Using PBE in the unnamed plane-wave code, we calculate the band gap of 15 crystals that contain zinc one by one until a value of 1.699 eV, within 0.100 eV, is found.

The following table gives the formation energy for each candidate. All values come from earlier calculations.

```
candidate,structure,formation energy (eV/atom)
Zn3Ag3Si2,Pmm2,0.1820
ZnSnO2,P-4m2,-1.0558
MgZnSi2P3N,P1,-0.4491
ZnFeSn8,C222,0.0570
MnZn3,Cu3Au type,-0.0177
Zn3CdTe4,P-43m,-0.4538
ZnBe3Te3S,R3m,-0.4594
ZnCd3Sn2Se5S,P3m1,-0.4820
Mg2Zn3CdSe3S3,P31m,-0.8818
Mg2ZnGeO4,R3m,-1.7738
Mg3Zn3Al3GaO12,Cm,-2.2553
Ca2ZnCdO4,Cm,-2.0051
ScZnGaO4,Imma,-2.2965
Zn4Cu4AsP3,P-43m,-0.0611
Zn3Al5Au4,P-42m,-0.3262
```

Earlier results for crystals that contain zinc show that those with a higher formation energy mostly have a smaller band gap. We use this to guide the choice among the candidates.

Starting with MgZnSi2P3N, we obtain a band gap of 1.430 eV.

The result lies below the target, and we therefore turn to a crystal with a lower formation energy: Mg2Zn3CdSe3S3, whose formation energy is -0.8818 eV/atom. It gives 1.331 eV.

Here the rule of thumb fails, since Mg2Zn3CdSe3S3 lies further from the target than before. Other factors besides the formation energy play a part, and the search continues. We are below the target, so a crystal with a lower formation energy comes next. For ZnSnO2, with -1.0558 eV/atom, the value is 0.000 eV.

With ZnSnO2 the value moves away from the target, which shows that the formation energy is not the only factor. We carry on with the search. We are below the target, so a crystal with a lower formation energy comes next. For ScZnGaO4, with -2.2965 eV/atom, the value is 2.573 eV.

The linear estimate from the last two results is a formation energy of about -1.8751 eV/atom. Among the remaining crystals, Mg2ZnGeO4, with -1.7738 eV/atom, is nearest, and its value is 1.696 eV.

With this value inside the tolerance, the search is complete after five runs, and this crystal is the one sought.